**Which of the films that contain gallium has the ionisation energy we want**

The task is to find, among 8 films that contain gallium, a crystal with an ionisation energy of 5.550 eV, to within 0.050 eV, calculating one candidate at a time with LDA in GPAW. Before any of this, the structures had been relaxed with a different method, PBEsol.

The earlier calculations give us the band gap of every candidate, as the table shows:

```
candidate         crystal structure                     film  band gap (eV)
LiGaO2(001)                P4_12_12                    9.6 Å            2.6
Al2GaAs3(11-20)                P3m1                    4.0 Å            1.8
GaIn2Sb3(100)                 I-4m2                    4.5 Å            0.8
Ga3InSb2AsP(010)                 Cm                    6.3 Å            0.2
GaAlN2(110)                       –  10 Å, Al at the surface            0.6
Ga3SbAsP(11-20)                P3m1                    4.1 Å            1.4
Ga2SbP(110)                       –    9 Å, P at the surface            0.3
Al5GaN6(10-10)                    –   9 Å, Al at the surface            2.9
```

We lean on earlier results for films that contain gallium here, which show that those with a larger band gap mostly also have a higher ionisation energy.

The first candidate is Ga3SbAsP(11-20), with an ionisation energy of 5.395 eV. The value is too low. The next choice is therefore Al2GaAs3(11-20), which has a larger band gap of 1.8 eV, and its result is 5.548 eV. With that result, close to 5.550 eV, this crystal is the one the search was looking for.